### Target transverse speed of sound: candidates among crystals that contain chromium

We search 9 crystals that contain chromium for a transverse speed of sound of 1.831 km/s, allowing 0.070 km/s. The transverse speed of sound of each candidate is computed separately with PET-OMat-S in UPET. Earlier calculations already provide the mean nearest-neighbour distance for every candidate, listed here.

| candidate | mean nearest-neighbour distance (Å) |
|---|---|
| MnCr3AlGa (P4mm) | 2.45 |
| CrMo3CN3 (Pm) | 2.12 |
| Cr12CdHgGe2 (Fm-3) | 2.22 |
| HfCrW2N2 (P4mm) | 2.14 |
| CrMoCN (P-6m2) | 2.08 |
| TiCrB (P-62m) | 2.29 |
| CrCoSi (P6_3/mmc) | 2.36 |
| TaCrN2 (P-6m2) | 2.12 |
| CrCuTe2 (P4/mmm) | 2.80 |

Among crystals that contain chromium, a larger mean nearest-neighbour distance has mostly gone with a lower transverse speed of sound in earlier results, and the search uses this as a guide.

The first result, for TaCrN2, is 3.932 km/s.

Too high. The next choice is MnCr3AlGa, whose mean nearest-neighbour distance of 2.45 Å is larger, and its result is 3.772 km/s.

To bring the value down, the next candidate has a larger mean nearest-neighbour distance. This is CrCuTe2 at 2.80 Å, giving 1.834 km/s.

This crystal falls within the tolerance and is therefore the match. The search took three runs.